Search over biaxial strain in the (0001) plane for a chosen strain normal to the plane in GaBAsN (P-6m2)

The question is which biaxial strain in the (0001) plane gives GaBAsN (P-6m2) a strain normal to the plane of -0.35 %, within 0.03 %. It is answered by calculations with LDA, carried out in CP2K. Calculations are available only at the following settings: -1, -0.5, +0.5 and +1 %.

The first run, at -0.5 %, gives 0.18 %. The next run uses +0.5 % and gives -0.16 %. This choice follows from the value so far being too high, since a crystal that is stretched in a plane usually gets thinner across it. A linear estimate based on the last two runs gives about +1.06 %. Taking the nearest available setting, +1 %, the result is -0.36 %. As this falls within the tolerance, the search is complete.